We look for the pressure that gives BaTiO3 (P4mm) a minimum direct gap of 3.640 eV, within 0.010 eV. Each run is an HSE06 calculation in Quantum ESPRESSO. The structures themselves were not relaxed here. That was done before, with PBEsol. Runs were possible at a fixed set of settings only. These were 0, 2, 4 and 8 GPa.

A first calculation at 4 GPa gives 3.519 eV.

That is too low. One run does not show which way to go, so we try 8 GPa. It gives 3.418 eV.

A linear estimate puts the target at roughly -0.8 GPa. We try 0 GPa, the nearest setting, and get 3.647 eV.

That meets the target of 3.640 eV, so the search is over.